## The band gap of films that contain aluminium: finding a match to a target

The task: find which of 10 films that contain aluminium reaches a band gap of 0.772 eV, within 0.060 eV, calculating one candidate at a time with r2SCAN in VASP.

Known values of mean nearest-neighbour distance from earlier calculations:

| candidate | crystal structure | film | mean nearest-neighbour distance (Å) |
|---|---|---|---|
| NaAlGe(100) | P4/nmm | 10.4 Å | 2.74 |
| AlGa3InP5(11-20) | R3m | 5.9 Å | 2.35 |
| AlAg4(10-11) | R-3m | 7.5 Å | 2.74 |
| AlGa2As3(010) | Cmc2_1 | 6.9 Å | 2.40 |
| AlBSb2(11-20) | R3m | 6.0 Å | 2.26 |
| Al3Ni2Ru(100) | Cmmm | 4.0 Å | 2.48 |
| Al3AsPN(010) | Imm2 | 3.7 Å | 2.08 |
| Al3Ru2(001) | I4/mmm | 14.3 Å | 2.52 |
| GaAlAs2(11-20) | R3m | 10.0 Å | 2.44 |
| Al5As3P2(11-20) | R3m | 7.9 Å | 2.38 |

The choice is guided by earlier results for films that contain aluminium: where the mean nearest-neighbour distance is larger, values of band gap are mostly lower. The search starts with AlAg4(10-11): 0.000 eV. Too low. Moving to a smaller mean nearest-neighbour distance, the next candidate is Al3Ru2(001) (2.52 Å), which yields 0.000 eV. The value is too low, so AlGa3InP5(11-20) is tried next for its smaller mean nearest-neighbour distance of 2.35 Å. It gives 0.803 eV. The search therefore ends here with the crystal sought.